## Target transverse strain for W7Mo (P-4m2): search over strain along [110] under uniaxial stress

Calculations with PBEsol in VASP 6.6.1 are used to determine the strain along [110] under uniaxial stress at which the transverse strain of W7Mo (P-4m2) equals 0.64 %, within 0.07 %. Calculations are available only at the following settings: -2, -1, +1 and +2 %.

Run 1 is made at +1 % and gives -0.33 %. It is known that a crystal that is stretched in one direction usually shrinks across it. As the value was too low, the search moved to -2 %, and the result was 0.68 %. The result agrees with the target of 0.64 % within the tolerance, so no further runs were made. Between the runs, the interpolated setting for exactly 0.64 % is about -1.88 %.